We determine, with PET-OMAD-S in UPET, the biaxial strain in the (10-10) plane at which InBAsP (P3m1) attains an in-plane stress of -3.173 GPa to within 0.300 GPa. Calculations are available only at -1.6, -0.8, +0.8 and +1.6 %.

The first run, at +1.6 %, gives 2.733 GPa. The value is too high. Since more stretching needs more tensile stress, the next setting is -0.8 %, which gives -1.516 GPa. A linear estimate from the last two runs points to about -1.74 %. We run the nearest setting, -1.6 %, and obtain -3.028 GPa. The result lies within tolerance, so the search stops after three runs.